## LaAlO3 (R-3c): setting the band gap through the choice of pressure

The aim was a band gap of 3.738 eV for LaAlO3 (R-3c), to within 0.005 eV, by adjusting the pressure. The calculations used PBEsol in FLEUR. These values refer to structures relaxed beforehand with r2SCAN. Runs are possible at 0, 3, 6, 9 and 12 GPa and at no other settings.

At 0 GPa, the calculation gives 3.784 eV.

An extreme setting was used first, and the value it produced is too high. The remaining options are all on one side, so the next run is at 6 GPa, with the result 3.738 eV.

This meets the target within the tolerance. The search is complete after two runs.